Using SevenNet-0 in SevenNet, we calculate the density of Ti3Cu (Cu3Au type) at several values of the biaxial strain in the (110) plane until it reaches 5.498 g/cm³, within 0.004 g/cm³. Here the available settings are -1, -0.5, 0, +0.5 and +1 %, and results exist for no others.

The search opens with a run at 0 %, which gives 5.487 g/cm³.

As the value we have is too low, we use the fact that stretching a crystal usually lowers its density to decide where to go next. This points to −1 %, for which the calculation gives 5.527 g/cm³.

On a straight line through the last two points, the target lies at about −0.28 %. The closest setting we can use is −0.5 %, and there the result is 5.507 g/cm³.

Since no further setting lies between −0.5 % and 0 %, and neither of their results is within the tolerance of the target, no setting satisfies the condition. The closest is −0.5 %, which gives 5.507 g/cm³. Linear interpolation between the two results suggests that 5.498 g/cm³ would be met at about −0.28 %.